**Reaching a set volume per atom in NiPt2Ru (P4/mmm) by changing the strain along [110] under uniaxial stress**

For NiPt2Ru (P4/mmm), which strain along [110] under uniaxial stress brings the volume per atom to 13.358 Å³, within 0.010 Å³? We calculate it with PET-OMAD-S, using UPET. Only -3.6, -2.4, -1.2 and 0 % are possible settings for a run here.

Starting from 0 %, we obtain 13.507 Å³. We are too high at the moment. We know that stretching a crystal usually gives it more volume. That points to -1.2 %, which gives 13.432 Å³. From the last two runs, a straight line gives about -2.4 %. Closest available is -2.4 %, which gives 13.353 Å³. The result matches 13.358 Å³ within the tolerance, which ends the search after three runs.